## Target net spin moment per atom among single layers

Which of 8 single layers has a net spin moment per atom of 0.701 μB, within 0.050 μB? I calculate the net spin moment per atom with LDA in Quantum ESPRESSO 7.5, one candidate at a time. I used structures that had been relaxed beforehand with PBE. From earlier calculations, I already have the density of states near the Fermi level for every candidate:

| candidate | DOS within 0.2 eV of the Fermi level (states/eV per atom) |
|---|---|
| FeI2 | 1.39 |
| VWTe2S2 | 0.63 |
| FeCl2 | 0.92 |
| Re3Se5S | 0.89 |
| TiCl3 | 0.78 |
| FeBr2 | 1.12 |
| CrPTe4 | 0.36 |
| CrSe2 | 0.88 |

In earlier results for single layers, the net spin moment per atom mostly rises with the density of states near the Fermi level, so a higher density of states near the Fermi level points to a larger net spin moment per atom. I picked candidates on that basis.

1. FeBr2 comes first, and its net spin moment per atom is 1.333 μB.
2. The result is too high. I move to a lower density of states near the Fermi level and try TiCl3 (0.78 states/eV per atom), which gives 0.250 μB.
3. Drawing a straight line through the last two results, I expect the target at a density of states near the Fermi level of about 0.92 states/eV per atom. FeCl2, with 0.92 states/eV per atom, is nearest and gives 1.333 μB.
4. From a straight line through the last two points, the target should lie at a density of states near the Fermi level of about 0.84 states/eV per atom. Among the remaining crystals, CrSe2 at 0.88 states/eV per atom is closest. It gives 0.705 μB.

This crystal meets the target of 0.701 μB, which ends the search.